Selecting from crystals of space group P-3m1 by volume per atom

Among 14 crystals of space group P-3m1, one with a volume per atom of 20.04 Å³ (tolerance 0.70 Å³) is sought. Candidates are calculated one after the other with PET-OMat-S in UPET 0.3.1. Each candidate's mean atomic mass, which is known beforehand, is given below.

| candidate | mean atomic mass (u) |
|---|---|
| SrZn2P2 | 56.07 |
| In3CuAu2Sn6 | 126.18 |
| Na2PtC2 | 53.02 |
| Zr3CN2 | 52.28 |
| CoCu2 | 62.01 |
| Ni3PdSi2 | 56.44 |
| MoTe2O9 | 41.26 |
| ScGaN2 | 35.67 |
| Al2GaAs3 | 58.08 |
| Cs2PdC2 | 79.25 |
| ZnPb2SeS2 | 103.81 |
| Na2CuCl3 | 35.98 |
| CoAgSn2 | 101.06 |
| TiTaCrN3 | 53.81 |

In earlier results for crystals of space group P-3m1, crystals with a higher mean atomic mass were mostly found to have a larger volume per atom. This is taken into account when selecting the next candidate.

Starting with Al2GaAs3, we obtain a volume per atom of 19.01 Å³. The result lies below the target. We therefore move to a higher mean atomic mass and calculate CoCu2 (62.01 u), which yields 11.46 Å³. Against expectation, the result for CoCu2 is further off. The mean atomic mass is only a rough guide, and the search proceeds. Since the value is too low, the next candidate is ZnPb2SeS2, with a higher mean atomic mass of 103.81 u. Its result is 24.07 Å³. From a linear estimate through the last two results, the target lies near a mean atomic mass of 90.45 u. The closest remaining candidate is CoAgSn2, at 101.06 u, which gives 20.32 Å³. Since this is within the tolerance of the target, no further crystals need to be examined.